**Finding the biaxial strain in the (100) plane that gives KLaTi2O6 (P4/mmm) a chosen in-plane stress**

Using LDA in VASP 6.6.1, we search for the biaxial strain in the (100) plane at which the in-plane stress of KLaTi2O6 (P4/mmm) comes to -15.1 GPa, allowing a deviation of 1.0 GPa. The calculations cover only the settings -3, -1.5, +1.5 and +3 %.

We begin at +1.5 % and obtain 6.0 GPa. The value so far is too high. Since more stretching needs more tensile stress, the next run moves to -3 %, which gives -15.3 GPa. This meets the target -15.1 GPa within the tolerance and ends the search after two runs. The runs, interpolated, give -15.1 GPa exactly at about -2.96 %.